Using GPAW with PBEsol, we screen 17 crystals of space group F-43m one by one for a formation energy of -2.450 eV/atom within 0.100 eV/atom.

Earlier calculations give the mean nearest-neighbour distance of each candidate:

```
candidate,mean nearest-neighbour distance (Å)
CsRbScTlCl6,2.80
YNbFe4,2.59
TiVIrMo,2.64
BeCoNiGe,2.38
TiTaAlMo,2.75
Li2AgPb,2.87
ZrNi4Ag,2.52
KLaHfTiO6,2.13
BaSrHfTiO6,2.16
SrHfNbPbO6,2.18
NaHfTiBiO6,2.12
Cs2KGaCl6,2.75
GaCu2Ag,2.61
Co4NiCuS8,2.19
Li2GaPd,2.61
TiInFeCo,2.59
Li2CdAg,2.80
```

Earlier results for crystals of space group F-43m show that a larger mean nearest-neighbour distance mostly goes with a higher formation energy, which guides the choice. We start with TiVIrMo, whose formation energy comes out as -0.522 eV/atom. Too high. A smaller mean nearest-neighbour distance is needed, so Co4NiCuS8 (mean nearest-neighbour distance 2.19 Å) is calculated, giving -0.563 eV/atom. The value is too high. NaHfTiBiO6, with a smaller mean nearest-neighbour distance (2.12 Å), gives -2.446 eV/atom. This crystal meets the target of -2.450 eV/atom, ending the search after three runs.